From a set of 13 crystals that contain lanthanum, a crystal with a longitudinal speed of sound of 3.87 km/s (tolerance 0.08 km/s) is sought. The calculations are carried out with SevenNet-0 in SevenNet, for one candidate at a time. Previous calculations give the following values of the mean nearest-neighbour distance for the candidates.

| candidate | structure | mean nearest-neighbour distance (Å) |
|---|---|---|
| LaY2AlO6 | Cmc2_1 | 2.019 |
| La2YAlO6 | P2_1 | 2.033 |
| La2SiGe | Amm2 | 2.893 |
| LaScTa2O8 | Cm | 1.995 |
| LaY5Al2O12 | Cm | 2.011 |
| LaYAl2O6 | P-3m1 | 1.962 |
| La2LuY3O9 | Cm | 2.284 |
| La2CuS4 | I4/mmm | 2.568 |
| LaYSi2O7 | C2 | 1.769 |
| LaTiAl2O6 | P-3m1 | 1.942 |
| LaYCu2O4 | C2/m | 1.956 |
| LaLuAl2O6 | P4/mmm | 2.010 |
| LaScO3 | P2/m | 2.194 |

The search is guided by earlier results for crystals that contain lanthanum: in these, a larger mean nearest-neighbour distance is mostly accompanied by a lower longitudinal speed of sound.

For the first candidate, LaScTa2O8, the calculation yields 4.76 km/s.

That is too high, so the next candidate has a larger mean nearest-neighbour distance: La2LuY3O9, at 2.284 Å. It gives 5.37 km/s.

The result for La2LuY3O9 runs against the expected trend, moving away from the target. The mean nearest-neighbour distance therefore offers only partial guidance, and the search continues. With the value too high, La2SiGe is chosen next for its larger mean nearest-neighbour distance of 2.893 Å. The calculation returns 3.86 km/s.

The result is within the tolerance, and the search ends with this crystal.